At which pressure does the mean nearest-neighbour distance of Mg3Zn2O5 (R-3m) come to 2.101 Å? We accept results within 0.002 Å. The calculations use PBE in VASP 6.6.1. The runs are limited to 0, 2, 4 and 8 GPa.

We start at 4 GPa. The result is 2.117 Å. It is known that pressure usually brings the atoms closer together. The current value is too high, so the next setting was 8 GPa. This run gave 2.102 Å. So the target of 2.101 Å is met within the tolerance. It took two runs.